One at a time, 11 crystals of space group P2_1 are calculated with SevenNet-0 in SevenNet 0.13.0 until one has a minimum optical phonon frequency of 98 cm⁻¹, within 3 cm⁻¹. Each candidate has a known volume per atom from earlier calculations. They are as follows.

```
candidate,volume per atom (Å³)
TiNbO4,12.08
Fe2SiGe,11.83
YNbO4,12.50
HfGeO4,25.62
YTaO4,12.25
Mn2AlSb,15.00
FeNiSiGe,11.93
MnGaFeAs,13.32
CoRuSi2,12.06
CoRuSn2,16.92
Ni2SiGe,12.13
```

For crystals of space group P2_1, earlier results link a larger volume per atom with a lower minimum optical phonon frequency in most cases. That trend steers the choice of candidate. Starting with MnGaFeAs, the result is 83 cm⁻¹. Below the target, so the search moves to a smaller volume per atom. Fe2SiGe, with 11.83 Å³, gives 101 cm⁻¹. This crystal is the one sought. The search is complete after two runs.